**Step by step: screening crystals that contain sulfur for their mean nearest-neighbour distance**

We want to find, among 14 crystals that contain sulfur, a crystal with a mean nearest-neighbour distance of 2.017 Å, allowing 0.020 Å either way. The mean nearest-neighbour distance is calculated for one candidate after another with vdW-DF in SIESTA. Before starting, it helps to list what we already know: the mean atomic mass of every candidate.

| candidate | structure | mean atomic mass (u) |
|---|---|---|
| NaBS2 | R3m | 24.48 |
| Zr3HfS8 | P-4m2 | 59.05 |
| MgCdSeS | P3m1 | 61.94 |
| ZnCdSeS | P3m1 | 72.21 |
| ZnHg3Se2S2 | P3m1 | 111.15 |
| MgCdS2 | P3m1 | 50.21 |
| Cd5TeSeS3 | Imm2 | 86.48 |
| HgS | P3_221 | 116.33 |
| KPH2SO3 | Cm | 19.02 |
| Li4GeS2O2 | Cmcm | 21.83 |
| LiBS2 | R3m | 20.47 |
| FeS | rock salt | 43.95 |
| OsS2 | Pa-3 | 84.78 |
| NbWS4 | P-6m2 | 67.50 |

A useful pattern from earlier results: among crystals that contain sulfur, a higher mean atomic mass mostly comes with a larger mean nearest-neighbour distance. We will use this as a guide.

To begin, we take OsS2, which gives 2.373 Å. To bring the value down toward the target, we try MgCdS2, with a lower mean atomic mass of 50.21 u. The result is 2.519 Å. For MgCdS2 the value went the wrong way, which the rule of thumb did not predict. This shows the mean atomic mass is only part of the story, and the search continues. To bring the value down toward the target, we try KPH2SO3, with a lower mean atomic mass of 19.02 u. The result is 1.512 Å. If the mean atomic mass and the result were linked by a straight line, the target would sit at about 34.66 u. We choose FeS, whose mean atomic mass of 43.95 u is closest, and get 2.499 Å. A linear estimate from the last two results suggests a mean atomic mass of about 31.78 u. Among the crystals still left, NaBS2 is nearest, at 24.48 u. Its result is 2.093 Å. From a linear estimate through the last two points, the target lay near a mean atomic mass of 20.84 u. The nearest candidate left was LiBS2, with 20.47 u. Its result was 2.008 Å. This lies within the tolerance, so the search ends with this crystal.